For ScGeSnSbSe5 (P3m1), the biaxial strain in the (0001) plane is to be found at which the strain normal to the plane equals 1.358 % within 0.200 %. To this end, a series of calculations is performed in the unnamed plane-wave code with rVV10. Runs were possible at -2, -1, +1 and +2 % only, and the discussion below is confined to these settings.

Beginning at -2 %, the first run returns 1.659 %. At -1 %, the calculation gives 0.837 %. This setting was selected because the preceding value was too high and because a crystal that is stretched in a plane usually gets thinner across it. A linear interpolation between the results for -2 % and -1 % suggests that the target of 1.358 % would be reached at approximately -1.6 %. These two settings are neighbours, however, and neither yields a result within the tolerance, so the search ends without a match. The closer of them is -2 %, with 1.659 %.